I search 9 crystals of two elements for a longitudinal speed of sound of 12.18 km/s ± 0.30 km/s, calculating one candidate after another with rev-vdW-DF2 in VASP. The table shows the mean atomic mass, which is known for all candidates.

```
candidate,structure,mean atomic mass (u)
InN,zinc blende,64.4
TlI,CsCl type,165.6
MgGa3,Cu3Au type,58.4
ZnO,zinc blende,40.7
PtRu3,Cu3Au type,124.6
GeSe,rock salt,75.8
SiC,wurtzite,20.0
InN,wurtzite,64.4
SiC,P6_3mc,20.0
```

I rely on a trend from earlier results for crystals of two elements: those whose mean atomic mass is higher mostly have a longitudinal speed of sound that is lower.

The first candidate is PtRu3, and its longitudinal speed of sound comes out as 6.24 km/s. That is too low, so I turn to a crystal with a lower mean atomic mass: ZnO, at 40.7 u. It gives 5.80 km/s. Contrary to the rule of thumb, the result for ZnO drifted away from the target. The mean atomic mass is not the only factor. Since the value falls short, I move to a lower mean atomic mass and choose SiC (wurtzite) (20.0 u). The result is 12.06 km/s. This is the crystal I was looking for, so the search ends here.